At which pressure does the lattice parameter c of ZrTiSi2 (Pmmn) come to 4.737 Å, within 0.009 Å? We run PBEsol calculations in GPAW to find out. At present the workflow accepts just the settings 0, 4, 8 and 12 GPa.

The first run, at 4 GPa, gives 4.664 Å. The last run leaves the value too low. It is known that pressure usually shortens the lattice parameters. Accordingly, the next run takes 0 GPa, giving 4.732 Å. The result matches 4.737 Å within the tolerance, and the search stops after two runs.